The effective electron mass of crystals of space group P3m1: locating a target value

This example searches among 10 crystals of space group P3m1. The goal is an effective electron mass of 0.441 mₑ, within 0.050 mₑ. Each run calculates one candidate with AM05 in SIESTA. From earlier calculations, each candidate has a known band gap. The table gives them.

```
candidate    band gap (eV)
NaBiTeSe              0.94
CdSn3O4               0.54
La5ScO9               3.26
ZnCdPbSe3             1.18
KTlSnF6               4.29
MgZn3Te2Se2           0.83
MgCd3Te2Se2           0.61
Rb2KTa3O9             2.07
Zn6Se5S               1.62
GaBSbP                0.71
```

To choose, we look at earlier results for crystals of space group P3m1. There, a larger effective electron mass mostly goes with a larger band gap.

1. We start with La5ScO9. The result is 1.764 mₑ.
2. This is too high. So we pick a crystal with a smaller band gap: CdSn3O4, with 0.54 eV. It gives 0.435 mₑ.

This matches the target of 0.441 mₑ, so this crystal is the answer.